I searched 12 crystals that contain germanium for one with a maximum zone-centre phonon frequency without LO shift of 704 cm⁻¹, allowing 30 cm⁻¹ either way. The maximum zone-centre phonon frequency without LO shift of each candidate came from a separate PBEsol calculation in VASP.

From earlier calculations, the mean nearest-neighbour distance of each candidate is already known:

| candidate | structure | mean nearest-neighbour distance (Å) |
|---|---|---|
| BePt2Ge | Heusler | 2.60 |
| SiGe | Pmma | 2.38 |
| PtGe2 | fluorite | 2.60 |
| Si7Ge | Pm | 2.35 |
| Si5Ge3 | Pmm2 | 2.37 |
| GeSnSe4 | I-4 | 2.40 |
| SiGe6O8 | F-43m | 1.83 |
| Ge5C3 | P-43m | 2.08 |
| GeSb2Se4 | R-3m | 2.75 |
| ZnBeGe2N4 | I-4 | 1.84 |
| TiGeO4 | F-43m | 1.75 |
| ZrHfGe2O8 | Cm | 1.87 |

A helpful pattern from earlier work on crystals that contain germanium is that those with a larger mean nearest-neighbour distance mostly have a lower maximum zone-centre phonon frequency without LO shift. We can use that to decide which candidate to try.

Starting with GeSb2Se4, the calculated maximum zone-centre phonon frequency without LO shift is 201 cm⁻¹. The result is below the target. I therefore moved to a crystal with a smaller mean nearest-neighbour distance, namely Ge5C3 (2.08 Å), which gives 599 cm⁻¹. From a linear estimate based on the last two results, a mean nearest-neighbour distance of about 1.90 Å is needed. Among the remaining crystals ZrHfGe2O8, at 1.87 Å, is nearest to that. It gives 879 cm⁻¹. So the search ends here with no hit. It is worth seeing how that conclusion is reached. The results and the guiding rule together say the wanted crystal should have a mean nearest-neighbour distance between 1.87 Å and 2.08 Å, and when I checked the candidates we had not run yet, none of them fell between those values. The closest result was Ge5C3's, at 599 cm⁻¹.